The question was which of 9 crystals with the rock-salt structure has an elastic constant C11 of 475.01 GPa, within 10.00 GPa. I calculated the elastic constant C11 one candidate at a time with rSCAN in GPAW 26.7.0.

From calculations done before, the volume per atom of each candidate is as follows:

```
candidate  volume per atom (Å³)
TlCl                      32.90
PbTe                      34.85
InN                       12.56
BaS                       33.30
PbSe                      29.43
BaTe                      44.29
RbBr                      41.35
AlN                        8.23
TlI                       43.60
```

Earlier results for crystals with the rock-salt structure show that those with a larger volume per atom mostly have a lower elastic constant C11, so I used that to guide the choice.

I started with BaTe, which gave 72.14 GPa. Since the result was too low, I moved to a crystal with a smaller volume per atom, InN (12.56 Å³), and got 291.93 GPa. Too low, so I picked AlN, whose volume per atom of 8.23 Å³ is smaller. Its result was 474.63 GPa. Since this is within the tolerance, this crystal is the answer, found after three runs.